Tuning the band gap of Ba2SnO4 (I4/mmm) by biaxial strain in the (110) plane

Using Quantum ESPRESSO with LDA, I determine at which biaxial strain in the (110) plane the band gap of Ba2SnO4 (I4/mmm) is 2.97 eV, to within 0.03 eV. All structures used here had first been relaxed with PBEsol. The set of settings I can compute is fixed to -3, -1.5, 0, +1.5 and +3 %, and no other setting can be checked.

I start at 0 %. The result is 2.71 eV.

With the value below the target and only one run done, I probe at +1.5 %. The result is 2.57 eV.

From a straight line through the last two results, I expect the target near -2.8 %. At -3 %, the nearest setting I can use, the result is 2.95 eV.

This is close enough to 2.97 eV, so no further run is needed.